### Screening of crystals of four elements for a chosen effective hole mass

The question here is which of 10 crystals of four elements has an effective hole mass of 0.471 mₑ, within 0.030 mₑ. I calculated the effective hole mass for one candidate at a time with PBE+D3 in CP2K 2026.2. Before these calculations, I relaxed the crystal structures with PBEsol. I list below the minimum direct gap of the candidates, as known from earlier calculations.

| candidate | minimum direct gap (eV) |
|---|---|
| CsKPb2Br6 (P4/mmm) | 1.389 |
| AlGaIn2S6 (R3) | 1.085 |
| BaSrLi2Cl6 (P4/mmm) | 4.647 |
| Al5SbAs3P (R3m) | 0.721 |
| Mg2ZnHg2Te5 (Cm) | 0.692 |
| BaSrLi2Br6 (P4/mmm) | 3.512 |
| CsAgPb2Br6 (P4/mmm) | 1.327 |
| Mg2SiSnN4 (I-4) | 2.660 |
| Na2LuAgI6 (Fm-3m) | 2.169 |
| Cs2LuAgI6 (Fm-3m) | 2.303 |

The choice was guided by earlier results for crystals of four elements, in which a larger minimum direct gap mostly came with a larger effective hole mass. A first calculation for Mg2ZnHg2Te5 gave 0.171 mₑ. The value was too low. Na2LuAgI6 has a larger minimum direct gap (2.169 eV) and gave 0.458 mₑ. With this result inside the tolerance, this crystal is the one sought, found after two runs.